A target volume per atom for SiO2 (I-42d) and the strain along [001] under uniaxial stress that yields it

The task is to find the strain along [001] under uniaxial stress at which SiO2 (I-42d) has a volume per atom of 14.55 Å³. A deviation of 0.01 Å³ is allowed. Each run uses Vashishta in LAMMPS. The runs are limited to -2, -1, 0, +1 and +2 %.

We begin with 0 %. This gives 14.50 Å³. Our value is too low. It is known that stretching a crystal usually gives it more volume. This points to +1 % as the next setting. With +1 %, the value is 14.55 Å³. This result matches 14.55 Å³ within the tolerance. So the search is complete.